### Screening crystals that contain oxygen for a target Debye temperature

Which of 13 crystals that contain oxygen has a Debye temperature of 772.5 K, within 20.0 K? The Debye temperature is calculated with PBEsol in VASP 6.6.1, one candidate at a time. The volume per atom of each candidate is known from earlier calculations:

| candidate | structure | volume per atom (Å³) |
|---|---|---|
| ZrSiO4 | Cmmm | 10.296 |
| RbAsO3 | cubic perovskite | 11.663 |
| Ba2NbFeO6 | Fm-3m | 13.105 |
| NbInS2O2 | P2_1 | 15.738 |
| YOF | R-3m | 12.887 |
| ZnSO4 | I-4 | 15.157 |
| Li4SiO4 | Cmcm | 8.993 |
| MgGeO3 | Pnma | 9.253 |
| ZrHfGeSnO8 | Pm | 11.684 |
| TiWO5 | Pmc2_1 | 15.966 |
| Y4Hf3TiO14 | R-3m | 12.435 |
| Sr4Se3O | Pm-3m | 27.288 |
| TiSnO3 | P2_1/m | 14.142 |

Earlier results for crystals that contain oxygen show that those with a larger volume per atom mostly have a lower Debye temperature. This guides the choice of candidates.

1. We start with Sr4Se3O and obtain 292.1 K.
2. Too low, so next comes a crystal with a smaller volume per atom: TiWO5, at 15.966 Å³. It gives 241.4 K.
3. TiWO5 gives a result further from the target than its volume per atom would suggest. The volume per atom is not all that counts, and the search goes on. Since that is too low, Li4SiO4, with a smaller volume per atom of 8.993 Å³, is next. Result: 757.8 K.

This crystal matches the target value 772.5 K, so the search stops after three runs.